**Volume per atom of MnFe2Si (Heusler) as a function of share of Fe replaced by Rh**

The aim of this series of runs is to find the share of Fe replaced by Rh at which the volume per atom of MnFe2Si (Heusler) reaches 11.17 Å³, within 0.20 Å³. Each run is a PBEsol calculation in the unnamed code. Because runs are possible only at 0, 12.5, 50, 87.5 and 100 %, any setting outside this list lies beyond what the data set can address.

At 0 %, the starting point, the calculation yields 10.51 Å³. The search began at one end of the settings, where the result turned out too low. Only one direction was left open after that, and the following run, at 50 %, gave 11.75 Å³. From a straight line through the previous two points, the target should lie at about 27 %. The run at 12.5 %, the closest setting available, returns 10.82 Å³. No setting met the tolerance. 12.5 % and 50 % are neighbouring settings whose results lie on either side of the target of 11.17 Å³, but neither comes close enough. The closer of the two is 12.5 %, with 10.82 Å³, and a straight line between the two results reaches the target at about 27 %.